For Nb2Co7WMo3 (R3m), the biaxial strain in the (11-20) plane is varied until the volume per atom comes to 12.825 Å³ within 0.020 Å³. Runs use the unnamed code with PBEsol. Calculations can be run at -0.75, 0, +0.75 and +1.5 % and at no other settings.

Run 1 at 0 %: 12.592 Å³. So far the value is too low. Given that stretching a crystal usually gives it more volume, +1.5 % is run next and produces 12.836 Å³. This meets the target 12.825 Å³ within the tolerance. The search ends here, after two runs. By interpolation, the setting for exactly 12.825 Å³ is about +1.432 %.